Of 8 crystals of space group I-4, one is sought whose longitudinal speed of sound comes to 3.586 km/s, within 0.090 km/s. Each candidate is calculated in turn with r2SCAN in the unnamed plane-wave code.

The following table lists the volume per atom for every candidate, taken from earlier calculations.

<table>
<tr><th>candidate</th><th>volume per atom (Å³)</th></tr>
<tr><td>Cd2SiGeAs4</td><td>24.60</td></tr>
<tr><td>BPO4</td><td>10.51</td></tr>
<tr><td>BeSO4</td><td>11.63</td></tr>
<tr><td>GaInAg2Se4</td><td>26.45</td></tr>
<tr><td>BaCaW2O8</td><td>14.95</td></tr>
<tr><td>BeTeO4</td><td>14.82</td></tr>
<tr><td>Ga2CdS4</td><td>22.85</td></tr>
<tr><td>BeSeO4</td><td>12.86</td></tr>
</table>

The search is guided by a trend seen in earlier results for crystals of space group I-4: where the volume per atom is larger, the longitudinal speed of sound is mostly lower.

First comes BeSeO4. Its longitudinal speed of sound is 4.703 km/s.

The value is too high. With a larger volume per atom of 14.95 Å³, BaCaW2O8 is next and gives 4.181 km/s.

Since the value lies above the target, Ga2CdS4 is chosen next for its larger volume per atom of 22.85 Å³. It yields 4.343 km/s.

For Ga2CdS4, the result moved the wrong way. The volume per atom is therefore not the only guide. To lower the result, a crystal with a larger volume per atom is taken: GaInAg2Se4 (26.45 Å³). Its result is 3.641 km/s.

This crystal meets the target of 3.586 km/s within the tolerance and is the one that was looked for.